Calculations with PBEsol in the unnamed code are used to identify, among 10 crystals that contain cadmium, a crystal with a maximum zone-centre phonon frequency without LO shift of 238.0 cm⁻¹, within 20.0 cm⁻¹. Candidates are taken one at a time.

The volume per atom of each candidate, known from earlier calculations, is listed in the following table.

```
candidate	structure	volume per atom (Å³)
MgCdPb2Sb4	I-4	35.85
Cd3HgTe4	P3m1	34.26
CaCdGeP2	P6_3mc	22.65
CdWN2	P6_3/mmc	11.24
LiCd2P2	I4/mmm	20.35
YNbCd2O6	Fm-3m	13.93
MgCdSi2P4	I-4	20.81
CdPtTeSe	P4/mmm	21.55
GaIn3Cd2O8	R-3m	13.22
CdCu2SnSe4	I-42m	24.00
```

For crystals that contain cadmium, a larger volume per atom has in earlier results usually been accompanied by a lower maximum zone-centre phonon frequency without LO shift. The next candidate was selected accordingly. The search begins with LiCd2P2, which gives 260.7 cm⁻¹. The result lies above the target, so MgCdSi2P4, whose volume per atom is larger at 20.81 Å³, is calculated next. It yields 477.3 cm⁻¹. For MgCdSi2P4, the value departs from the target against the expected trend. This shows that other factors besides the volume per atom play a part. The search continues. Since the result is too high, CdCu2SnSe4 is chosen next for its larger volume per atom of 24.00 Å³. Its calculated value is 224.4 cm⁻¹. Its value lies within the tolerance, and it is thus the crystal sought.